The task is to find, among 10 crystals that contain cobalt, a crystal with a Young's modulus of 150 GPa, give or take 4 GPa. Calculations with PET-OMat-S, carried out in UPET, are made for one candidate after another. Before the search begins, it helps to recall the volume per atom of each candidate, which earlier calculations have already provided. These values are given in the following table.

```
candidate   structure  volume per atom (Å³)
Co3IrSi8         C2/m                  13.6
ZrInCoAu         P4mm                  18.3
CoCu2Ag         P-6m2                  13.3
Co3C             R-3c                   9.6
CoPdGe         P4/nmm                  13.9
Co5Ru3          P-6m2                  12.2
NbAl2Co8Ag       P3m1                  12.4
Al2CoCu        I4/mmm                  12.4
CdCoC2O6          R-3                  10.8
Li2FeCoO4        C2/m                   8.8
```

The choice of candidates is guided by what earlier results show for crystals that contain cobalt, namely that those with a larger volume per atom mostly have a lower Young's modulus.

The search begins with CoPdGe, which yields 128 GPa. Since the value lies below the target, we turn to a crystal with a smaller volume per atom, namely Co3IrSi8 with 13.6 Å³, and obtain 152 GPa. With that, the search is over, since this crystal matches the target within the tolerance after two runs.